**Search over strain along [1-100] under uniaxial stress for a target uniaxial stress of La2O3 (P-3m1)**

At which strain along [1-100] under uniaxial stress does the uniaxial stress of La2O3 (P-3m1) reach −0.8 GPa, within 0.2 GPa? r2SCAN0 calculations in VASP 6.6.1 are used to find out. No settings other than -1.5, -0.75, +0.75 and +1.5 % can be run.

We start at −1.5 % and obtain −1.7 GPa. The search moves to −0.75 %, because the value is too low and more stretching needs more tensile stress. The result there is −0.7 GPa. With the result this close to −0.8 GPa, within the tolerance, no further runs are needed. The search took two runs.